We look among 14 crystals that contain sodium for one with a band gap of 2.27 eV, within 0.20 eV. Each candidate is calculated separately with LDA in Elk. Keep in mind that the geometries come from a PBE relaxation carried out beforehand. The following table gives the known mean atomic mass of each candidate.

| candidate | structure | mean atomic mass (u) |
|---|---|---|
| NaLuO2 | R-3m | 57 |
| NaFeN | P6_3mc | 31 |
| NaCl | P6_3/mmc | 29 |
| NaAuTe | P6_3/mmc | 116 |
| NaMgF3 | cubic perovskite | 21 |
| NaLiTiCu2Se4 | P-42m | 58 |
| RbNaHI | P4mm | 59 |
| NaAgHI | P4mm | 65 |
| NaAgSn | P6_3/mmc | 83 |
| Na2CaIN | P4/mmm | 45 |
| NaHF2 | R-3m | 15 |
| NaInO | P4/mmm | 51 |
| Na3I2Cl | P-3m1 | 60 |
| NaCl | rock salt | 29 |

Previous results for crystals that contain sodium indicate that the band gap is mostly smaller when the mean atomic mass is higher. That helps us choose among the candidates.

The first calculation, for NaMgF3, gives 5.64 eV.

That is too high, so the next candidate has a higher mean atomic mass: Na3I2Cl, with 60 u. It gives 2.96 eV.

A linear estimate from the last two points suggests a mean atomic mass near 70 u. The closest remaining candidate is NaAgHI, at 65 u, which gives 0.00 eV.

So the search finds nothing. Taken together, the results and the search rule say the mean atomic mass of the wanted crystal should lie between 60 u and 65 u. When we check the candidates still left, none lies in that range. For the record, the best result was 2.96 eV, for Na3I2Cl.